## A target elastic constant C12 among crystals that contain ruthenium

Calculations with PBEsol in VASP 6.6.1 are run on one candidate at a time to find which of 12 crystals that contain ruthenium has an elastic constant C12 of 189.0 GPa, within 5.0 GPa. The formation energy of each candidate, from earlier calculations, is listed below.

```
candidate   structure  formation energy (eV/atom)
Ni3Ru      Cu3Au type                       0.153
NiRuGe2       Heusler                      -0.082
LiGa2Ru       Heusler                      -0.347
LiAl2Ru       Heusler                      -0.474
Al3Rh2Ru       P4/mmm                      -0.971
LiIn2Ru       Heusler                      -0.161
Co2RuMo        P4/mmm                      -0.025
PdRuSi2        P4/mmm                      -0.480
IrRu          WC type                      -0.027
HfRu        CsCl type                      -0.790
Zn2RhRu       Heusler                      -0.047
Nb3AlRu2       P4/mmm                      -0.202
```

The choice is guided by earlier results for crystals that contain ruthenium: where the formation energy is higher, the elastic constant C12 is mostly higher too. A first calculation, for Ni3Ru, gives 214.6 GPa. Too high, so the search moves to a lower formation energy and takes IrRu, with -0.027 eV/atom. The result is 220.8 GPa. Contrary to the rule of thumb, the result for IrRu moves away from the target, so the formation energy is only a rough guide. The search continues. As the value is above the target, Nb3AlRu2 is chosen next for its lower formation energy of -0.202 eV/atom. It yields 102.4 GPa. A straight line through the last two results puts the target at a formation energy of about -0.074 eV/atom. Of those left, NiRuGe2 comes nearest (-0.082 eV/atom) and gives 192.3 GPa. The search ends with this crystal, which meets the target after four runs.